Tuning the density of ZnCdSn2O4 (Pmm2) through the pressure

The aim of this part is to find the pressure at which the density of ZnCdSn2O4 (Pmm2) reaches 6.5 g/cm³, to within 0.1 g/cm³, using PBE+D3(BJ) calculations in VASP. Only the settings 0, 3, 6 and 9 GPa were available for the runs.

At 0 GPa, the first calculation gives 5.9 g/cm³.
Physics gives a clear hint here: pressure raises the density. With the value too low, the next setting to try was 3 GPa, and it produced 6.5 g/cm³.
This is close enough to the target of 6.5 g/cm³, so the search ended after two runs.